The goal is a volume per atom of 12.564 Å³ for SrRuO3 (Imma), within 0.020 Å³. We change the biaxial strain in the (001) plane and calculate the volume per atom with MACE-MPA-0, using MACE. Only the settings -3, -2, -1 and 0 % can be used for the runs.

The first run is at −2 %. It gives 12.284 Å³.

With 0 % we get 12.553 Å³. We chose this setting because the last value was too low and stretching a crystal usually gives it more volume.

This lies within the tolerance. The search took two runs.